The question is: what pressure brings the lattice parameter c of GeSnTeS (P4/mmm) to 5.84 Å, to within 0.01 Å? The calculations use r2SCAN in VASP 6.6.1. The available settings are 0, 2, 4 and 6 GPa. Values between them cannot be run.

The first setting tried is 6 GPa, which gives 5.67 Å. At this point the result is too low. It is known that pressure usually shortens the lattice parameters. Applying this, the next setting is 2 GPa, and the run gives 5.77 Å.

A straight line through the last two runs reaches the target at about -0.8 GPa. The nearest available setting is 0 GPa, and it gives 5.84 Å. The value is close enough to the target of 5.84 Å, so no further run is needed.